Which of 8 crystals of space group Cmcm has a formation energy of −0.7074 eV/atom, within 0.1000 eV/atom? To find out, we calculate the formation energy with PBE in SIESTA, one candidate at a time. From previous calculations, the candidates have these values of volume per atom:

| candidate | volume per atom (Å³) |
|---|---|
| LaAu | 27.5 |
| ScZr3N | 19.4 |
| Na3ZrF8 | 15.9 |
| Na3TiF8 | 14.6 |
| CsKCl2 | 35.8 |
| SrBi | 37.9 |
| LaMg2 | 28.5 |
| Na3HfF8 | 15.8 |

Previous results give us a rule of thumb for crystals of space group Cmcm. When their volume per atom is larger, their formation energy is mostly higher too, and this guides the choice.

1. We start with Na3HfF8, which comes out at −3.1822 eV/atom.
2. The result is below the target, so we turn to a crystal with a larger volume per atom, namely CsKCl2 (35.8 Å³), which gives −2.2298 eV/atom.
3. Since the value falls short, we look for a larger volume per atom and choose SrBi, with 37.9 Å³. Its result is −0.8016 eV/atom.

So this is the crystal we set out to find, and it took three runs to get there.